## Tuning the density of CoNiPtW (Pmmm) through the biaxial strain in the (001) plane

My goal was a density of 16.06 g/cm³ for CoNiPtW (Pmmm), within 0.02 g/cm³, by adjusting the biaxial strain in the (001) plane. I did the calculations in VASP at the PBEsol level. Any run I do has to be at one of -0.8, 0, +0.8 and +1.6 %, as no other settings are possible.

I started at -0.8 % and got 16.42 g/cm³. The value so far was too high. Since stretching a crystal usually lowers its density, I knew which side to go to, and the next run at 0 % gave 16.29 g/cm³.

From a linear estimate based on the last two results, the target should lie near +1.42 %. I ran the closest available setting, +1.6 %, and got 16.05 g/cm³. That falls within the tolerance, so I did not need further runs. It took three runs in all.